Which of these 11 crystals that contain boron reaches a minimum direct gap of 4.5 eV, within 0.1 eV? We find out by running PBEsol in CP2K 2026.2 on one candidate after another. The crystal structures had been relaxed beforehand, using PBE. Here are the candidates with their known mean atomic mass:

```
candidate            mean atomic mass (u)
GePbB2O6 (R-3)                      39.74
Al3Ga2BN6 (P3m1)                    26.27
SrLi8MgB4O12 (P2/m)                 15.49
Al3GaB2N6 (P3m1)                    21.36
AlGaBN3 (P3m1)                      24.92
BN (zinc blende)                    12.41
ScAlB2N4 (P-42m)                    18.70
Al7BN8 (P3m1)                       19.48
GaIn2BP4 (Pm)                       54.26
SrCaLi8B4O12 (P2/m)                 16.09
BaSrLi8B4O12 (Cmmm)                 19.83
```

The choice is guided by earlier results for crystals that contain boron, in which those with a higher mean atomic mass mostly have a smaller minimum direct gap. We begin with Al7BN8, which gives 3.9 eV. That is too low, so next we take a crystal with a lower mean atomic mass: SrCaLi8B4O12, whose mean atomic mass is 16.09 u. It gives 4.5 eV. That does it: SrCaLi8B4O12 gives 4.5 eV, within tolerance, after two runs.